### Adjusting strain along [001] under uniaxial stress to reach a target mean nearest-neighbour distance in Ta2W2Mo (Fmm2)

For Ta2W2Mo (Fmm2), we look for the strain along [001] under uniaxial stress that gives a mean nearest-neighbour distance of 2.7223 Å within 0.0020 Å. The mean nearest-neighbour distance is calculated with PBEsol, using VASP 6.6.1. For this question, the set of allowed settings is fixed: -2.4, -1.6, -0.8 and 0 %.

At -2.4 %, the first run gives 2.6911 Å. The next run uses -1.6 % and gives 2.7012 Å. This choice follows from two facts: the value so far is too low, and stretching a crystal usually moves its atoms apart. The linear estimate from the last two runs is about +0.07 %. At 0 %, the nearest available setting, the result is 2.7220 Å. The value is close enough to the target of 2.7223 Å, so no further run is needed.